The task is to find, among 10 films with (010) faces that contain silicon, a crystal whose work function is 4.13 eV, with a tolerance of 0.06 eV. Each candidate is calculated in turn using PBE in VASP 6.6.1.

Each candidate's mean nearest-neighbour distance, known from earlier work of this kind, is given in the table that follows.

```
candidate        crystal structure                     film  mean nearest-neighbour distance (Å)
SiC(010)                        Cm                    5.6 Å                                1.688
ZrSi(010)                     Cmcm                    5.0 Å                                2.674
NiIrSi2(010)                Pmc2_1                   12.0 Å                                2.329
CoAgSi2(010)                Pmn2_1                   19.5 Å                                2.356
SrZn2Si2(010)                 Imm2                    6.6 Å                                2.653
HfTiSi2(010)                Pmc2_1                    5.1 Å                                2.517
TaNbSi2(010)                  Amm2                    4.9 Å                                2.589
Ca2AgSi(010)                  Amm2                    3.9 Å                                2.775
HfTi2NbSi4(010)                  –  10 Å, Nb at the surface                                2.504
TiIrSi2(010)                Pmc2_1                    4.7 Å                                2.442
```

Since earlier results for films with (010) faces that contain silicon show the work function mostly to be smaller when the mean nearest-neighbour distance is larger, the candidates are chosen with this in mind.

1. For the first candidate, CoAgSi2(010), the work function comes out at 5.05 eV.
2. That is too high, so the next candidate is a crystal with a larger mean nearest-neighbour distance: ZrSi(010), whose mean nearest-neighbour distance is 2.674 Å. It gives 3.25 eV.
3. The last two results, taken on a straight line, point to a mean nearest-neighbour distance of about 2.519 Å. We therefore take HfTiSi2(010), whose mean nearest-neighbour distance of 2.517 Å is nearest, and obtain 4.12 eV.

This crystal is therefore the one we were looking for, and no further candidates need checking.